**Solution: a crystal among crystals that contain aluminium with a set formation energy**

Among 14 crystals that contain aluminium, we look for one with a formation energy within 0.0400 eV/atom of -0.8592 eV/atom. Calculations with SevenNet-0 in SevenNet 0.13.0 are run for one candidate at a time. From earlier calculations we know the mean nearest-neighbour distance of each candidate. These values are collected below.

```
candidate	mean nearest-neighbour distance (Å)
Al6NiCuPt2 (P3m1)	2.48
YAl4GaN6 (P3m1)	1.94
AlFeNi6 (P4/mmm)	2.49
AlPtMo6 (Pm-3)	2.56
Al8Co3 (C2/m)	2.55
AlH2F (P4/mmm)	1.76
Al2CoPt (Heusler)	2.57
AlGaSbAs (R3m)	2.53
TiTa2Al9 (C2/m)	2.70
LuAlO3 (I4/mcm)	1.96
Ti2Al5Cu2Rh5 (P4mm)	2.59
BaAl2AuGe (I4mm)	2.76
Al2GaInSb4 (I-42m)	2.72
AlGaCdS4 (I-4)	2.32
```

Among crystals that contain aluminium, a larger mean nearest-neighbour distance mostly goes with a higher formation energy, according to earlier results. We use this to choose the next candidate. The search starts with LuAlO3, which gives -3.3021 eV/atom. To bring the value up, we pick a crystal whose mean nearest-neighbour distance is larger: BaAl2AuGe, at 2.76 Å. The result is -0.5810 eV/atom. The linear estimate from the last two results is a mean nearest-neighbour distance of about 2.68 Å. Of the crystals left, TiTa2Al9, at 2.70 Å, is nearest, and it gives -0.3468 eV/atom. The rule of thumb fails for TiTa2Al9, whose result moved away from the target. So the mean nearest-neighbour distance is not the whole story. We continue the search. Since the value is too high, we choose AlFeNi6, whose mean nearest-neighbour distance is smaller, at 2.49 Å. Its result is -0.2307 eV/atom. With AlFeNi6, the value moved away from the target instead of towards it. This shows that the mean nearest-neighbour distance does not settle the matter alone, and the search continues. To bring the value down, we pick a crystal whose mean nearest-neighbour distance is smaller: AlGaCdS4, at 2.32 Å. The result is -0.8394 eV/atom. The search is therefore complete after five runs, and this crystal is the answer.